Calculations with PET-OMat-S in UPET determine the pressure at which the density of WSiGe (I4mm) comes to 11.007 g/cm³, within 0.030 g/cm³. Runs can be performed at 0, 3, 6 and 12 GPa and at no other setting.

The first run, at 0 GPa, gives 10.838 g/cm³.

The current value is too low. It is known that pressure raises the density, so the search moves to 3 GPa and obtains 11.007 g/cm³.

The result is within the tolerance, so the search stops here, after two runs.